At which share of Cd replaced by Mg does the longitudinal speed of sound of CdO (rock salt) come to 5.03 km/s, within 0.20 km/s? This question is answered here with PET-OMAD-S calculations in UPET. Only the settings 0, 50, 75 and 100 % were available for the runs.

A first run was made at 100 % and gave 9.66 km/s. Run one used an end setting and came out too high. That leaves settings on one side only. Next is 50 %, which gives 6.33 km/s.

The last step went in the right direction but not far enough, so the next run was made further on at 0 %, which gives 4.98 km/s. Since this result lies within the tolerance, the search was complete after three runs. Interpolation between the runs places exactly 5.03 km/s at roughly 1.9 %.

Every run described in this section appears in the table below, ordered from first to last.

```
share replaced (%)	longitudinal speed of sound (km/s)
100	9.66
50	6.33
0	4.98
```